I looked for a Drude plasma energy of 3.518 eV, within 0.090 eV, among 9 crystals of three elements. Each candidate was calculated in turn, using PBEsol in the unnamed code. Here is the Fermi velocity of each candidate from earlier calculations.

| candidate | structure | mean Fermi velocity (×10⁵ m/s) |
|---|---|---|
| In2CuRh | P4/mmm | 5.71 |
| LuNiC2 | Amm2 | 3.93 |
| ZrHfB2 | P4/mmm | 6.62 |
| TaNbSi2 | P-6m2 | 4.02 |
| HfAlNi2 | Heusler | 3.82 |
| Mo2PN | P-6m2 | 4.03 |
| Nb2AsP | P-6m2 | 3.13 |
| HfTi2N | Cmmm | 3.72 |
| Ta2SiC | Pmm2 | 3.29 |

I chose by Fermi velocity. In earlier results for crystals of three elements, crystals with a higher Fermi velocity mostly have a higher Drude plasma energy.

1. The first run was for Nb2AsP. It gave a Drude plasma energy of 2.058 eV.
2. That falls short. A crystal with a higher Fermi velocity should help, so I ran Mo2PN, whose Fermi velocity is 4.03 ×10⁵ m/s. It gave 5.225 eV.
3. A straight line through the two latest results hits the target at a Fermi velocity of about 3.54 ×10⁵ m/s. The best match left is HfTi2N, at 3.72 ×10⁵ m/s, and it gave 3.562 eV.

That matches 3.518 eV within the tolerance. This is the one. It took three runs.